Among 15 crystals that contain arsenic, we seek a Debye temperature of 251.32 K, allowing a deviation of 10.00 K. Calculations with PBEsol in VASP proceed one candidate at a time.

Earlier calculations give the volume per atom of each candidate, as the following table lists.

| candidate | volume per atom (Å³) |
|---|---|
| Li4Mg4AsP3 (P-43m) | 18.13 |
| GaIn3As4 (P-4m2) | 26.83 |
| In4As3N (P-43m) | 24.49 |
| Ga2CuAsS2 (I-4m2) | 19.74 |
| Al3Ga2As3P2 (Cm) | 21.77 |
| Al3InAs4 (R3m) | 24.17 |
| In4SbAs3 (Pmm2) | 29.78 |
| YAsO4 (I4_1/amd) | 13.09 |
| B4Sb3As (P-43m) | 16.80 |
| AlIn2Sb2As (I-4m2) | 30.64 |
| InBAsP (Pmn2_1) | 18.67 |
| Ta4As3P (C2) | 16.67 |
| Al2GaAsN2 (I-4m2) | 14.13 |
| Ga5As4P (R3m) | 22.14 |
| Al4As3P (P-43m) | 22.27 |

The choice of the next candidate follows a trend seen in earlier results for crystals that contain arsenic: a larger volume per atom mostly comes with a lower Debye temperature.

We take In4SbAs3 first and obtain a Debye temperature of 222.00 K. Too low a value calls for a smaller volume per atom. With 26.83 Å³, GaIn3As4 fits, and its calculation yields 252.32 K. The crystal therefore satisfies the condition, and the search stops here.